Matching a desired net spin moment per atom within a set of crystals that contain palladium

We look for a crystal among 16 crystals that contain palladium whose net spin moment per atom is 1.619 μB, to within 0.050 μB. Each candidate is calculated in turn with LDA, using GPAW. These calculations start from structures that had previously been relaxed with PBEsol. Earlier calculations provide the density of states near the Fermi level for every candidate, as summarised below.

```
candidate,DOS within 0.2 eV of the Fermi level (states/eV per atom)
Co5Pd2 (C2/m),1.1
CoPdPtRu (Pmmm),1.6
Co5Pd (P4/mmm),1.1
Fe5Co4Pd (P4/m),1.0
Co4PdPt5 (P4/m),1.5
Fe3Co3Pd (R3),1.0
MnPd5 (Cmmm),1.3
CoCuPdPt (Pmmm),1.5
FePd3 (Pmmm),0.8
FeCo2Pd (Pmmm),1.0
FeCoPdPt (Pmmm),0.8
FePd2Pt (Pmmm),1.0
MnCoNiPd (Pmm2),1.2
Fe2PdPt (I4/mmm),0.7
Fe3Pd3Pt2 (P-4m2),1.0
FeCoPd (I4mm),1.0
```

The choice of candidates is guided by earlier results for crystals that contain palladium, in which a higher density of states near the Fermi level mostly came with a smaller net spin moment per atom. For MnPd5, the first crystal calculated, the result is 0.771 μB. This is too low, so a crystal with a lower density of states near the Fermi level is next: FeCoPdPt, whose density of states near the Fermi level is 0.8 states/eV per atom. It gives 1.350 μB. To bring the value up, we go to a lower density of states near the Fermi level. The candidate Fe2PdPt, at 0.7 states/eV per atom, gives 1.591 μB. This is the crystal that was looked for, so the search ends here.